**Search over share of Zn replaced by Cd for a target density in MgZn5O6 (P3m1)**

This search looks for the share of Zn replaced by Cd that brings the density of MgZn5O6 (P3m1) to 5.591 g/cm³ within 0.040 g/cm³. All runs use PBE in the unnamed plane-wave code. Runs are possible at 0, 20, 60, 80 and 100 % only, so the answer has to be one of these settings.

The search begins at 20 %, with a result of 5.265 g/cm³. This is too low, and one run does not show which way to go, so a second run is made at 80 %. It gives 5.740 g/cm³.

The last two runs, joined by a straight line, point to about 61 %. The run is made at 60 %, the nearest available setting, with a result of 5.618 g/cm³. That result lies close enough to 5.591 g/cm³, so no further run is needed.